The question is at what pressure the lattice parameter c of LiC (Immm) equals 5.256 Å, give or take 0.010 Å. Each run is a PBEsol calculation in GPAW. The choice is limited to 0, 2, 4 and 8 GPa. Settings in between can't be run.

We start at 4 GPa and get 5.186 Å. We are too low at the moment. Since pressure usually shortens the lattice parameters, 2 GPa is the sensible next step. It comes out at 5.257 Å. That matches 5.256 Å within the tolerance, so no more runs are needed.